For ScInW2O8 (P-3m1), the pressure is varied until the minimum direct gap is 2.856 eV within 0.050 eV. All runs use PBEsol in the unnamed code. The available settings are limited to 0, 2, 4, 6 and 8 GPa.

First run at 0 GPa: 3.297 eV.

Run one, at the limit of the range, gave too high a value, which leaves the settings on one side. Of these, 4 GPa is next and yields 2.600 eV.

By a straight line through the last two runs, the target lies near 2.5 GPa. At 2 GPa, the nearest available setting, the result is 2.886 eV.

This meets the target within the tolerance. The search ends after three runs.